# Setting the lattice parameter a of Si9Ge (Cm) through the choice of pressure

We look for the pressure that brings the lattice parameter a of Si9Ge (Cm) to 12.82 Å, to within 0.01 Å, with SevenNet-l3i5 calculations run in SevenNet. Only 0, 1.5, 3 and 6 GPa are available as settings for the runs.

The first run, at 6 GPa, gives 12.63 Å. The value so far is too low. Since pressure usually shortens the lattice parameters, the next setting is 1.5 GPa, which gives 12.82 Å. The result is close enough to 12.82 Å, and the search ends here.